Target: a formation energy of −1.1730 eV/atom ± 0.0800 eV/atom. Candidates: 13 crystals that contain zinc. Method: PBE, GPAW 26.7.0, one candidate per run. The table below lists the mean nearest-neighbour distance of each candidate, taken from earlier calculations.

\begin{tabular}{lr}
\hline
candidate & mean nearest-neighbour distance (Å) \\
\hline
YZnTlC2 (P-4m2) & 2.4087 \\
Li2ZnCd4Au (R3m) & 2.8295 \\
MgZn5Cd2Se8 (P3m1) & 2.5157 \\
ZnNi2Re (Pmmm) & 2.5559 \\
Zn2GeO3 (P3m1) & 2.0223 \\
ZnCdSi2O6 (R3) & 1.8590 \\
ZnNi3B (Pm-3m) & 2.0648 \\
Zn2Cd3HgS6 (P3m1) & 2.4627 \\
Mn3ZnTe4 (P-3m1) & 2.8413 \\
HfZn5Ni (P4/mmm) & 2.5603 \\
ZnS (P6\_3mc) & 2.3564 \\
ZnPtAs2 (R3m) & 2.4290 \\
TiZnO3 (R-3) & 1.9174 \\
\hline
\end{tabular}

Earlier results for crystals that contain zinc show that those with a larger mean nearest-neighbour distance mostly have a higher formation energy. This guides the choice of candidates. The first candidate is ZnS, and its formation energy comes out at −0.8233 eV/atom. This is too high, so a crystal with a smaller mean nearest-neighbour distance is taken next: ZnNi3B, with 2.0648 Å. It gives −0.1553 eV/atom. Deviation from the rule for ZnNi3B: result further from target. The mean nearest-neighbour distance is not all that counts. Search continued. Since the value lies above the target, ZnCdSi2O6 is chosen for its smaller mean nearest-neighbour distance of 1.8590 Å. Its result is −1.9901 eV/atom. Estimate (straight line through the last two results): mean nearest-neighbour distance about 1.9506 Å. Nearest remaining: TiZnO3 (1.9174 Å). Result: −2.3617 eV/atom. The result for TiZnO3 moved away from the target, contrary to the working rule, so the mean nearest-neighbour distance is not all that counts. The search continues. Since the value lies below the target, Zn2GeO3 is chosen for its larger mean nearest-neighbour distance of 2.0223 Å. Its result is −1.1294 eV/atom. The result matches the target of −1.1730 eV/atom, so this crystal is the one looked for, found after five runs.